This entry seeks the pressure at which Si3GeC4 (R3m) has a change in volume per atom of -5.33 %. A deviation of 0.30 % is accepted. The runs use PBEsol in VASP 6.6.1. The permitted settings are 5, 10, 15 and 20 GPa. Runs at other settings are not possible.

The first run, at 20 GPa, gives -9.40 %. The first setting tried was the outermost one available. The value it produced was too low. Only one direction is left open. The next run uses 15 GPa and returns -7.44 %. A straight line through the two latest points reaches the target at roughly 9.6 GPa. The setting 10 GPa comes closest. The run there gives -5.24 %. The tolerance is met. The search is complete after three runs.